We want the pressure at which Zr2Pb4Sb2O13 (Imm2) has a density of 8.42 g/cm³, give or take 0.02 g/cm³. To find it we run PET-MAD-S 1.6 calculations with UPET 0.3.1. What we have to work with is a fixed set of settings, namely 0, 3, 6 and 9 GPa.

We start at 0 GPa, which gives 7.94 g/cm³. What we have so far is too low. Physics helps here: pressure raises the density. Following that, the next setting is 3 GPa, and it gives 8.11 g/cm³. From the last two runs, a straight line suggests about 8.5 GPa. So 9 GPa is next, being the nearest we have, and it comes out at 8.42 g/cm³. That is within the tolerance of the target, so the search stops here.